Using PET-OMAD-S in UPET 0.3.1, I compute the formation energy of one candidate after another among 8 crystals that contain molybdenum until one is at −0.576 eV/atom to within 0.020 eV/atom.

Here is the mean nearest-neighbour distance of each candidate, as known from earlier work:

```
candidate    structure  mean nearest-neighbour distance (Å)
TaAl7CuMo2          Cm                               2.6111
Zr2Ru3MoSi3       Amm2                               2.5114
W2MoSi4Ge2        C2/m                               2.5975
HfNb2Mo3N6       P-6m2                               2.1632
Ti2WMoSi4         Pmm2                               2.5954
PtMo6Si           Pm-3                               2.4697
HfTa2MoC4         Pmm2                               2.2029
TaWMo             Fmm2                               2.7176
```

Earlier results for crystals that contain molybdenum show that those with a larger mean nearest-neighbour distance mostly have a higher formation energy. I use this to choose the next candidate.

1. For HfNb2Mo3N6, the first candidate, the result is −0.928 eV/atom.
2. Too low. I moved to PtMo6Si, whose mean nearest-neighbour distance is larger (2.4697 Å), and got −0.282 eV/atom.
3. Too high. I moved to HfTa2MoC4, whose mean nearest-neighbour distance is smaller (2.2029 Å), and got −0.588 eV/atom.

This is within tolerance, so the search ends here after three runs.